The search looks among 13 crystals of space group C2 for one with a band gap of 5.8 eV, within 0.3 eV. Each candidate is calculated in turn with HSE03 in VASP. All structures were first relaxed with r2SCAN. The values were then calculated on these structures.

For all candidates, the mean atomic mass is known in advance. The values are as follows.

```
candidate     mean atomic mass (u)
Si2SnO6                      30.10
TiSn3Se2S6                   62.86
Mo3SiGe5                     75.45
BaSr2Sn3O6                   63.72
Mo3Si4Ge2                    60.61
GaInCu2W4O16                 54.29
Rb2NaTi2AgO6                 41.13
TiGe4SnO12                   36.06
Si2GeO6                      24.98
Hf3Si3As8                    87.08
Si2CO6                       18.24
Hf3Si3N8                     52.27
Al3Ga3In2As8                 69.95
```

Earlier results for crystals of space group C2 suggest a rule. A higher mean atomic mass mostly comes with a smaller band gap. Candidates were chosen with this in mind. The first calculation, for Rb2NaTi2AgO6, gives 3.7 eV. The value is too low. The search moves to a lower mean atomic mass. Si2GeO6, with 24.98 u, gives 6.5 eV. By a linear estimate, the target lies at a mean atomic mass of about 29.02 u. The nearest candidate left is Si2SnO6 (30.10 u). It gives 5.0 eV. Of the values computed in three runs, the one for Si2GeO6 (6.5 eV) came closest. By those results and the search rule, the wanted crystal should have a mean atomic mass between 24.98 u and 30.10 u. No untried candidate falls there, so the search ends without a result.